Among 15 crystals that contain sulfur, the aim was to find one with a density of 6.308 g/cm³ within 0.100 g/cm³. The density was calculated for one candidate at a time with SevenNet-0 in SevenNet 0.13.0. The search was guided by the known mean atomic mass of each candidate, given in the table below.

```
candidate    structure  mean atomic mass (u)
FeBiS3             R3m                  72.2
Li3AlGa2S5O         Cm                  30.3
Cd5Te2Se2S         R3m                 100.7
VIn2CS           P-6m2                  64.9
Cd4TeSeS2           Pm                  90.0
Sr2FeCuSO3      P4/nmm                  46.8
VS                Pnma                  41.5
LiAlS2             R3m                  24.5
Rb2Co3S4          Fmmm                  52.9
Ba3Sr3Pb2SO      I-42m                 113.7
Zr2CS         P6_3/mmc                  56.6
Mg3Cd3SeS5        Pmm2                  54.1
InCuSeS             Cc                  72.3
Mg6TeSeS4         P3m1                  40.1
Zn2PHS5            P-1                  35.9
```

Earlier results for crystals that contain sulfur had shown a tendency for those with a higher mean atomic mass to have a higher density as well, and the search made use of this.

The initial candidate, Zr2CS, gave a density of 6.015 g/cm³.

Since the value fell short of the target, the next candidate had a higher mean atomic mass. This was VIn2CS (64.9 u), which gave 5.665 g/cm³.

The rule of thumb failed for VIn2CS, whose result lay further from the target. The mean atomic mass alone was therefore not decisive, and the search went on. As the last result was too low, the search moved to a higher mean atomic mass and took FeBiS3 (72.2 u), giving 6.269 g/cm³.

This value agreed with the target of 6.308 g/cm³ within the tolerance, and the crystal was taken as the one sought.